## Picking out a crystal with the right substitution energy from tin-doped crystals

Our goal is a crystal with a substitution energy of 6.24 eV, within 0.20 eV, chosen from 10 tin-doped crystals. The calculations use r2SCAN in the unnamed plane-wave code, and we run them for one candidate at a time. Earlier calculations give us the distance to the site's neighbours of every candidate. These values are collected in the following table.

| candidate | crystal structure | defect | mean distance to neighbours (Å) |
|---|---|---|---|
| NbAlRu2 | Heusler | Sn-doped, cell of 32 atoms | 2.72 |
| Y2O3 | C2/m | Sn-doped, cell of 30 atoms | 2.45 |
| Al6As3P2N | P31m | Sn-doped, cell of 36 atoms | 2.36 |
| AlPt3 | Cu3Au type | Sn-doped, cell of 32 atoms | 2.81 |
| Li2Ga4PtRh | R-3m | Sn-doped, +2% biaxial strain in the (0001) plane, cell of 32 atoms | 2.91 |
| ScAlIn2O6 | R3 | Sn-doped, cell of 40 atoms | 2.09 |
| TiPt3 | Cu3Au type | Sn-doped, cell of 32 atoms | 2.83 |
| KNbO3 | Amm2 | Sn-doped, cell of 40 atoms | 2.07 |
| WMo7N8 | Pmm2 | Sn-doped, cell of 32 atoms | 2.39 |
| Sc2GaInO6 | R3 | Sn-doped, cell of 40 atoms | 2.10 |

Let us use what is already known about tin-doped crystals. For these crystals, earlier results show that a larger distance to the site's neighbours mostly comes with a lower substitution energy, and this helps us decide which candidate to try.

1. Our first choice is Sn-doped NbAlRu2, and the calculation gives 1.72 eV.
2. Since the value is too low, a crystal with a smaller distance to the site's neighbours is chosen next. This is Sn-doped KNbO3, with 2.07 Å, and it gives 6.17 eV.

The calculation for Sn-doped KNbO3 gives 6.17 eV, which is close enough to 6.24 eV. We are done after two runs.